# A screen of crystals of three elements by density

The target is a density of 6.66 g/cm³, within 0.20 g/cm³. There are 13 crystals of three elements to choose from. Candidates are calculated one by one, using PET-OMat-S in UPET.

No calculation is needed for the mean atomic mass. It is known for every candidate, as listed.

```
candidate          mean atomic mass (u)
Ge3SnPb2 (I-4m2)                    125
Co3NiSi4 (P2_1)                      43
VCrO4 (Cmcm)                         28
ScNbO4 (Pmn2_1)                      34
NaMnF4 (Cmmm)                        26
NbVO5 (Cm)                           32
NbAl2Ir (I-4m2)                      85
GeSnO4 (F-43m)                       43
Zr2InTe3 (P-3m1)                    113
Cd5Te3Se2 (I-4m2)                   110
MnFe3Pt4 (I4/mmm)                   125
Na3InF6 (Fm-3m)                      30
MgAl2N2 (R-3m)                       21
```

For crystals of three elements, earlier results link two properties. When the mean atomic mass is higher, the density is mostly higher. The search follows this trend. Start with VCrO4. The calculation gives 3.77 g/cm³. The value falls short. So the search moves to a higher mean atomic mass. Next is NbAl2Ir, with 85 u. It yields 9.06 g/cm³. Too high. The next candidate needs a lower mean atomic mass. That is Co3NiSi4, at 43 u. Its result is 6.59 g/cm³. This crystal meets the target of 6.66 g/cm³. The search is complete.